# Matching a target bulk modulus within a set of crystals of space group R3

To find a crystal with a bulk modulus of 201.5 GPa (tolerance 3.0 GPa) among 12 crystals of space group R3, we calculated candidates individually with SevenNet-l3i5 in SevenNet.

Earlier calculations provide the volume per atom for every candidate, as given below.

| candidate | volume per atom (Å³) |
|---|---|
| Ga3InO6 | 10.81 |
| YTi3O6 | 11.55 |
| HfZn2GeO6 | 10.86 |
| Pd4Si3Ge | 14.76 |
| YScAlBiO6 | 12.78 |
| AlFeBi2O6 | 12.12 |
| MnCoSn2O6 | 12.14 |
| CoNi2WO6 | 10.89 |
| Li2NbBiO6 | 12.39 |
| Sc3AlO6 | 11.08 |
| Al3InO6 | 9.73 |
| Os4Si3Ge | 13.97 |

Guided by earlier results for crystals of space group R3, candidates were chosen on the basis that a larger volume per atom mostly goes with a lower bulk modulus among them. Starting with Sc3AlO6, we obtain a bulk modulus of 177.5 GPa. With the value below the target, we turned to Al3InO6, whose volume per atom is smaller at 9.73 Å³, giving 201.5 GPa. With this result within the tolerance, the crystal meets the target of 201.5 GPa, and no further candidates were examined.